# Which of the crystals of space group P-3m1 that contain oxygen has the wanted refractive index?

This example searches 15 crystals of space group P-3m1 that contain oxygen for a refractive index of 2.409, within 0.030. Using VASP 6.6.1 with PBEsol, we calculate the candidates one by one. Earlier calculations already give the band gap of each candidate, as listed in the table below.

\begin{tabular}{lr}
\hline
candidate & band gap (eV) \\
\hline
BaSr2ZrTi2O9 & 2.2 \\
Mg2SnO4 & 2.0 \\
ScAl2InO6 & 2.9 \\
Sc2GaInO6 & 2.1 \\
Y2CN2O2 & 3.9 \\
Th2ZrO6 & 3.9 \\
Ca2ZnO3 & 3.1 \\
Mg2TiO4 & 4.4 \\
CsAlMo2O8 & 3.9 \\
AlGaCu2O4 & 1.4 \\
Sr3SeO2 & 1.5 \\
CsInMo2O8 & 4.2 \\
Ce2ZrO6 & 1.9 \\
Ca3ZrTi2O9 & 2.3 \\
ScInW2O8 & 3.1 \\
\hline
\end{tabular}

For crystals of space group P-3m1 that contain oxygen, a larger band gap has mostly gone together with a lower refractive index in earlier results. We use this to decide which candidate to try.

The first candidate is Ca2ZnO3, with a refractive index of 2.075.

Below the target: a smaller band gap is needed, and Ce2ZrO6, at 1.9 eV, gives 2.698.

Joining the last two results with a straight line points to a band gap near 2.5 eV. The closest remaining candidate is Ca3ZrTi2O9, at 2.3 eV, which yields 2.348.

A linear estimate from the two most recent results suggests a band gap of roughly 2.2 eV. The closest candidate left is BaSr2ZrTi2O9, at 2.2 eV, which yields 2.402.

This crystal therefore meets the target, and the search stops after four runs.